Question: at which strain along [110] under uniaxial stress does Ti2AlGa (P4/mmm) reach a mean nearest-neighbour distance of 2.8086 Å, to within 0.0020 Å? The answer comes from MACE-MPA-0 calculations run in MACE 0.3.16. We only have calculations at 0, +1.5, +3 and +4.5 %, so those are the settings to choose from.

The search begins at +4.5 %, with a result of 2.7770 Å.

At the end of the range, the first run gave a value that is too low. That leaves settings on one side only. Next is +3 %, which gives 2.7892 Å.

From the last two runs, a linear estimate gives roughly +0.6 %. The next run is at 0 %, the nearest available, and gives 2.8092 Å.

The run at 0 % gives 2.8092 Å, close enough to 2.8086 Å. That took three runs in total.